# Screening elemental crystals for a chosen bulk modulus

We search 12 elemental crystals for a bulk modulus of 100 GPa, within 10 GPa, calculating one candidate after another with r2SCAN in the unnamed plane-wave code. Earlier calculations give the volume per atom of each candidate. The table below lists them.

```
candidate  structure  volume per atom (Å³)
Ir          P6_3/mmc                  14.2
Ge          I4_1/amd                  18.7
Rh          P6_3/mmc                  13.8
Ca               bcc                  43.3
Hg          P6_3/mmc                  27.5
Te              C2/m                  32.7
Co             Fd-3m                  11.3
Cu          P6_3/mmc                  11.4
As             Pm-3m                  19.8
As            I4/mmm                  19.9
Ga              Cmcm                  18.2
Ag          P6_3/mmc                  17.3
```

The choice follows a trend seen for elemental crystals. Earlier results show that a larger volume per atom mostly comes with a lower bulk modulus. The first calculation, for As (I4/mmm), gives a bulk modulus of 74 GPa. Too low, which points to a smaller volume per atom. Ag, at 17.3 Å³, gives 104 GPa. This is the crystal we were after, found after two runs.